Crystals of space group P2_1/m that contain silicon: selection by shear modulus

Search across 15 crystals of space group P2_1/m that contain silicon. Target shear modulus: 99.4 GPa ± 2.0 GPa. Each candidate is run with PET-OMat-S in UPET.

Formation energy of the candidates, from earlier calculations:

```
candidate   formation energy (eV/atom)
Pt2SiGe                          -0.57
TiTaCo2Si2                       -0.76
Pd2SiGe                          -0.49
Ni2SiGe                          -0.38
VPt2Si                           -0.44
ZrHfSiGe                         -0.80
HfTaSiGe                         -0.48
TiNbCo2Si2                       -0.77
HfNiSiGe                         -0.40
Ni3PdSi4                         -0.47
CoPdSi2                          -0.53
TiPdSi2                          -0.49
TiIrSi2                          -0.61
SiGeSnN4                         -0.28
HfNbSiGe                         -0.59
```

Guide for the selection: in earlier results for crystals of space group P2_1/m that contain silicon, formation energies and shear moduli mostly move in opposite directions.

Starting point Ni3PdSi4, result 57.0 GPa. This lies below the target. A crystal with a lower formation energy is tried next: TiNbCo2Si2, at -0.77 eV/atom. The result is 100.6 GPa. This crystal is the one the search was looking for.